Our question: which of 10 films that contain aluminium has an electron affinity of 5.14 eV, within 0.09 eV? We calculate the electron affinity for one candidate at a time, with rev-vdW-DF2 in CP2K. Before these calculations, each structure was relaxed with r2SCAN. The table below lists the band gap for each candidate. These values come from earlier calculations.

```
candidate        crystal structure    film  band gap (eV)
AlInTl2Se4(100)              I-42m  12.0 Å          0.848
AlAs(10-10)               wurtzite  10.4 Å          1.624
AlBN2(11-20)                   R3m   8.5 Å          2.492
AlGa3PN3(010)                   Cm   5.0 Å          1.292
Al4GaSb5(100)                 Imm2   8.7 Å          0.781
Sc3AlN4(11-20)                R-3m   6.2 Å          1.146
GaAlN2(010)                     Cm   7.9 Å          2.164
ScAl5N6(010)                  C2/m   8.8 Å          0.815
AlInO3(10-10)             P6_3/mmc  11.4 Å          1.263
Al2GaAsP2(010)                Imm2   5.9 Å          0.434
```

We can use a trend seen in films that contain aluminium. Those with a larger band gap mostly have a smaller electron affinity.

First up: Al4GaSb5(100). We get an electron affinity of 4.13 eV. Since the value is too low, a crystal with a smaller band gap is chosen next. This is Al2GaAsP2(010), with 0.434 eV, and it gives 5.20 eV. This crystal meets the target, 5.14 eV, and we stop after two runs.